# Searching crystals of two elements for a chosen density

This search goes through 13 crystals of two elements to find a density of 12.5 g/cm³, within 0.3 g/cm³. One candidate is calculated at a time, using PBEsol+D3(BJ) in VASP.

For each candidate, the mean atomic mass is already available:

| candidate | structure | mean atomic mass (u) |
|---|---|---|
| TaN | P6/mmm | 97.48 |
| LaSb | rock salt | 130.34 |
| AlN | rock salt | 20.49 |
| CuTe | Pmmn | 95.57 |
| Co2Pd | CdI2 type | 74.76 |
| CdAu | P4_2/ncm | 154.69 |
| AlRu | CsCl type | 64.03 |
| InSe | C2/m | 96.90 |
| HfN | zinc blende | 96.25 |
| HfTe2 | CdI2 type | 144.56 |
| MnS | rock salt | 43.50 |
| NaCl | CsCl type | 29.22 |
| CaNi2 | cubic Laves | 52.49 |

In crystals of two elements, as earlier results show, the density mostly rises with the mean atomic mass: a higher mean atomic mass goes with a higher density. This guides the search.

For a start, CaNi2 is taken. Its density is 6.2 g/cm³.

Since the value is too low, HfTe2 is chosen next for its higher mean atomic mass, 144.56 u. It gives 9.1 g/cm³.

That is too low, so the next candidate has a higher mean atomic mass: CdAu, with 154.69 u. It gives 12.6 g/cm³.

This crystal is the one that was looked for, and the search ends after three runs.